## Selection of a crystal with a given ionisation energy from films with (010) faces

For 13 films with (010) faces, the ionisation energy is computed one by one with LDA using VASP 6.6.1, until a value of 6.35 eV within 0.10 eV is found. Structural relaxation was carried out in advance with PBE. Values of the band gap are available for all candidates from earlier calculations. They are set out in the following table.

| candidate | crystal structure | film | band gap (eV) |
|---|---|---|---|
| InAlN2(010) | Pmc2_1 | 11.6 Å | 0.875 |
| ZrHfO4(010) | P2_1/m | 7.2 Å | 3.479 |
| SiGeO4(010) | Cmmm | 9.3 Å | 1.765 |
| YSc3In3Bi2N9(010) | – | 7 Å, Bi at the surface | 0.592 |
| LaBO3(010) | P2_1/m | 10.3 Å | 3.669 |
| SiGeSn(010) | Cm | 8.4 Å, H-capped | 1.049 |
| Cd4SeS3(010) | Cm | 4.2 Å | 2.179 |
| YScAlInN4(010) | Cm | 8.8 Å | 1.278 |
| GeSnO4(010) | Cmmm | 13.3 Å | 0.786 |
| BiSeI(010) | Pnma | 8.4 Å | 1.818 |
| Ge2TeS(010) | Cm | 4.0 Å | 0.958 |
| Ge5Te4S(010) | Cm | 8.3 Å | 0.765 |
| Ge2BiSbTe5(010) | Cm | 12.3 Å | 0.548 |

Among films with (010) faces, those with a larger band gap have mostly been found to have a higher ionisation energy as well. The choice is guided accordingly. For BiSeI(010), the first candidate, an ionisation energy of 5.96 eV is calculated. The value falls short of the target. Next, ZrHfO4(010) is chosen for its larger band gap (3.479 eV), and 6.33 eV is obtained. This crystal is accordingly taken as the one that was looked for, and no further crystals are examined.